Target: a density of 5.23 g/cm³, within 0.30 g/cm³. Candidates: 10 crystals of two elements. Method: MACE-MPA-0 in MACE, one crystal per run.

The candidates and their known mean atomic mass are listed below.

```
candidate           mean atomic mass (u)
InAg (WC type)                     111.3
TaCo2 (P6_3/mmc)                    99.6
GeSn (Pm)                           95.7
MgO (P4_2/mnm)                      20.2
RhGe (Pnma)                         87.8
CoRh (Amm2)                         80.9
CoCu2 (fluorite)                    62.0
CrSi (P2_13)                        40.0
Co3Pt (Cu3Au type)                  93.0
IrRu7 (P-6m2)                      112.5
```

Among crystals of two elements, a higher mean atomic mass has mostly gone with a higher density in earlier results, and this guides which candidate to try next. Run 1: IrRu7, giving 13.41 g/cm³. Since the value is too high, the next choice is CoCu2, whose mean atomic mass of 62.0 u is lower. It yields 7.04 g/cm³. A straight line through the last two results suggests a mean atomic mass near 47.7 u. CrSi, at 40.0 u, is the nearest remaining candidate and yields 5.30 g/cm³. That result is within the tolerance, so this crystal is the one sought.